The task is to find, among 9 crystals of space group Cmmm, a crystal whose effective electron mass is 0.254 mₑ to within 0.010 mₑ. Each candidate is calculated in turn with LDA, using SIESTA. The following table shows the band gap for each candidate, as obtained in earlier calculations.

| candidate | band gap (eV) |
|---|---|
| Ti2SnPb3O9 | 2.3 |
| SnSiO4 | 2.0 |
| HfGeO4 | 1.4 |
| Sc3InN4 | 0.6 |
| SiGeO4 | 2.9 |
| HfSiO4 | 1.7 |
| NbInO4 | 1.9 |
| SiGe2SnO8 | 1.7 |
| Li6IBrCl4 | 5.2 |

We can guide the search with a trend seen in earlier results for crystals of space group Cmmm: where the band gap is larger, the effective electron mass is mostly larger as well.

1. We begin the search with Li6IBrCl4, obtaining an effective electron mass of 0.388 mₑ.
2. Because the value is above the target, we look for a smaller band gap and take SiGeO4 (2.9 eV). Its result is 0.387 mₑ.
3. The result lies above the target. Following the rule of thumb, we pick a crystal whose band gap is smaller, namely Ti2SnPb3O9 (2.3 eV), and obtain 1.098 mₑ.
4. The result for Ti2SnPb3O9 moved away from the target, against the rule of thumb, so the band gap is not all that counts. We continue the search. Since we are above the target, the next candidate should have a smaller band gap. We choose Sc3InN4, whose band gap is 0.6 eV, and get 0.255 mₑ.

This crystal is therefore the one we were looking for, and the search ends here.